Target: a minimum direct gap of 3.94 eV, within 0.07 eV, among 16 crystals that contain tantalum. Candidates were calculated one by one with revTPSS in VASP 6.6.1. Relaxation of the structures had been done with PBE ahead of these runs.

Each candidate's mean atomic mass, already known, is given below.

| candidate | mean atomic mass (u) |
|---|---|
| TaBiO4 (P-4m2) | 75.7 |
| TaAlO4 (P2/c) | 45.3 |
| YTaO4 (C2/c) | 55.6 |
| LaTaSi2O8 (I-4m2) | 42.0 |
| Sc3TaO7 (C222_1) | 38.9 |
| La2ScTaO7 (Cmmm) | 56.0 |
| TaInSi2O8 (I-4m2) | 40.0 |
| Ta2O5 (Pbam) | 63.1 |
| LiTaO3 (R-3c) | 47.2 |
| Ta2O5 (Cmmm) | 63.1 |
| TaAlO4 (P-4m2) | 45.3 |
| YTaO4 (C2/m) | 55.6 |
| Ba2TaBiO6 (Fm-3m) | 76.1 |
| Ba2TaBiO6 (C2/m) | 76.1 |
| LuTaN2F2 (P-4m2) | 70.3 |
| LiTaNbHO6 (R3) | 37.8 |

The choice is guided by earlier results for crystals that contain tantalum: in these, a higher mean atomic mass usually comes with a smaller minimum direct gap.

The search starts with Ta2O5 (Cmmm), giving 2.82 eV. Since the value falls short, we chose TaAlO4 (P2/c), with a lower mean atomic mass of 45.3 u, and obtained 3.93 eV. This crystal matches the target of 3.94 eV, and the search stops.